# Finding the biaxial strain in the (001) plane that gives Ta3CN2 (Amm2) a chosen volume per atom

Problem: find the biaxial strain in the (001) plane for which the calculated volume per atom of Ta3CN2 (Amm2) lies within 0.03 Å³ of 10.98 Å³. Method: PBEsol, in VASP. Only the following settings are available for runs: -3.6, -2.4, -1.2 and 0 %.

The first run, at -1.2 %, gives 11.31 Å³. At this stage the value is too high. Physics helps with the next step: stretching a crystal usually gives it more volume. We therefore choose -2.4 %, which gives 11.15 Å³.

Drawing a straight line through the last two results, we expect the target near -3.7 %. We run at -3.6 %, the closest setting available, and obtain 10.98 Å³. The value falls within the tolerance, so no further runs are needed. In all, the search took three runs.